I wanted to find the biaxial strain in the (001) plane at which the mean nearest-neighbour distance of Zr4CN3 (Pm-3m) reaches 2.1872 Å, within 0.0050 Å, using PBEsol calculations in VASP 6.6.1. In this setup, runs are possible only at -4.5, -3, -1.5 and 0 %.

I began with a run at 0 %, which gave 2.2918 Å. So far the result is too high. It is known that stretching a crystal usually moves its atoms apart. On that basis I continued with -3 %, which gave 2.2231 Å. A straight line through the last two runs reaches the target at about -4.6 %. The nearest available setting is -4.5 %, which gave 2.1887 Å. The result lies within the tolerance of the target, so no further runs are needed.

Below I list the complete set of runs described so far, ordered as they were made.

```
strain (%)	mean nearest-neighbour distance (Å)
0	2.2918
-3	2.2231
-4.5	2.1887
```